### Selecting from crystals of space group C2/m by density

Problem: which of the 12 crystals of space group C2/m has a density of 5.75 g/cm³, to within 0.30 g/cm³? The density is calculated with PBEsol in VASP 6.6.1, one candidate at a time.

Known values of mean atomic mass for the candidates:

```
candidate,mean atomic mass (u)
Al,27.0
Mg,24.3
CaY,64.5
Al3Cu2,41.6
WSeS,98.3
Ag,107.9
MoSi2,50.7
Sn,118.7
Ti2GeN4,32.1
Mg9Bi2Sb4,74.9
AuBi,203.0
LiHF2,11.5
```

Earlier results for crystals of space group C2/m show that those with a higher mean atomic mass mostly have a higher density. This guides the choice.

Candidate 1 is AuBi, with a density of 12.81 g/cm³. Too high. We therefore take WSeS, whose mean atomic mass is lower (98.3 u), and obtain 8.50 g/cm³. A linear estimate from the last two results gives a mean atomic mass of roughly 31.5 u. The closest remaining candidate is Ti2GeN4, at 32.1 u, which gives 5.00 g/cm³. The linear estimate for the mean atomic mass is about 46.3 u. The nearest candidate left is MoSi2 (50.7 u), giving 5.60 g/cm³. This is the crystal we were looking for, so the search ends here.